## Which of the crystals of space group P6_3/mmc has the desired density?

The task is to find, among 14 crystals of space group P6_3/mmc, one whose density equals 6.6 g/cm³ to within 0.5 g/cm³. Candidates are calculated one after another with r2SCAN, using VASP.

For each candidate, the mean atomic mass is available in advance, as shown here.

| candidate | mean atomic mass (u) |
|---|---|
| MgS2 | 29.48 |
| Sc2Al | 38.96 |
| SrRuO3 | 47.34 |
| Zr2TlC | 99.71 |
| AgAu2 | 167.27 |
| NaTaO2 | 58.98 |
| LiNbS2 | 40.99 |
| Cs3AgO | 104.52 |
| Ta3SiC2 | 99.16 |
| Nb2GeAs | 83.34 |
| Re | 186.21 |
| RuPbO3 | 71.25 |
| Li3As | 23.94 |
| YbMg2 | 73.89 |

The choice of candidates is guided by a trend seen in earlier results for crystals of space group P6_3/mmc, in which a higher mean atomic mass is mostly accompanied by a higher density.

1. The first calculation, for Li3As, yields 2.5 g/cm³.
2. Too low, then. Moving to a higher mean atomic mass leads to RuPbO3 (71.25 u), for which the calculation returns 9.4 g/cm³.
3. A linear estimate from the last two results gives a mean atomic mass of about 52.05 u. SrRuO3 is nearest among those left. Its mean atomic mass is 47.34 u, and it gives 6.3 g/cm³.

That matches the target of 6.6 g/cm³, so this crystal is the one being looked for.